This section determines the biaxial strain in its plane at which the film height of MoS2 (single layer) reaches 3.204 Å, within 0.004 Å, using REBO calculations in LAMMPS 22 Jul 2025. Runs can be carried out at -2.4, -1.2, 0, +1.2 and +2.4 %, and at no other setting.

Starting at 0 %, the calculation returns 3.243 Å. This value is too high, and a single run does not show which direction to take, so a second run is made at -1.2 %. It gives 3.263 Å. The last two runs, joined by a straight line, point to roughly +2.3 %. At +2.4 %, the closest setting that can be used, the result is 3.206 Å. This value lies within the tolerance of the target, so the search stops here.

The runs are summarized below in the sequence in which they were made.

| strain (%) | height (Å) |
|---|---|
| 0 | 3.243 |
| -1.2 | 3.263 |
| 2.4 | 3.206 |